To find which of 16 crystals that contain carbon reaches a maximum zone-centre phonon frequency without LO shift of 845.50 cm⁻¹ (within 10.00 cm⁻¹), candidates were run one by one with PET-OMat-S in UPET 0.3.1. The table below lists the mean nearest-neighbour distance of each candidate, taken from earlier calculations.

```json
[
  {"candidate": "Na2Cd2TeC", "structure": "Pmm2", "mean nearest-neighbour distance (Å)": 2.5748},
  {"candidate": "TiTa7C8", "structure": "Pmmm", "mean nearest-neighbour distance (Å)": 2.2227},
  {"candidate": "NbAlC2", "structure": "P6_3mc", "mean nearest-neighbour distance (Å)": 2.0372},
  {"candidate": "CsY2AsC", "structure": "P4mm", "mean nearest-neighbour distance (Å)": 2.7336},
  {"candidate": "Si4PbC5", "structure": "I-4", "mean nearest-neighbour distance (Å)": 1.9322},
  {"candidate": "Zr4CN3", "structure": "C2/m", "mean nearest-neighbour distance (Å)": 2.3011},
  {"candidate": "Si5Ge3PbC3", "structure": "Pm", "mean nearest-neighbour distance (Å)": 2.0898},
  {"candidate": "HfAlSiC", "structure": "R3m", "mean nearest-neighbour distance (Å)": 2.3161},
  {"candidate": "Nb2CN", "structure": "P-3m1", "mean nearest-neighbour distance (Å)": 2.2292},
  {"candidate": "HfSi5C6", "structure": "P3m1", "mean nearest-neighbour distance (Å)": 1.9206},
  {"candidate": "TiAlWC", "structure": "P6_3mc", "mean nearest-neighbour distance (Å)": 2.2795},
  {"candidate": "CdHgC2S6", "structure": "R-3", "mean nearest-neighbour distance (Å)": 1.9227},
  {"candidate": "ZrTa2W2C5", "structure": "Imm2", "mean nearest-neighbour distance (Å)": 2.2145},
  {"candidate": "Hf3SnC2", "structure": "P-3m1", "mean nearest-neighbour distance (Å)": 2.0681},
  {"candidate": "Ge3C", "structure": "P-6m2", "mean nearest-neighbour distance (Å)": 2.1262},
  {"candidate": "ZrV2C3", "structure": "I4/mmm", "mean nearest-neighbour distance (Å)": 2.0601}
]
```

Among crystals that contain carbon, a larger mean nearest-neighbour distance has mostly gone with a lower maximum zone-centre phonon frequency without LO shift in earlier results, and the search uses this as a guide.

First up is Ge3C, at 726.71 cm⁻¹. With the result too low, the search moves to CdHgC2S6, whose mean nearest-neighbour distance is 1.9227 Å, a smaller value. It yields 849.70 cm⁻¹. Target of 845.50 cm⁻¹ met. This crystal is the one the search was after.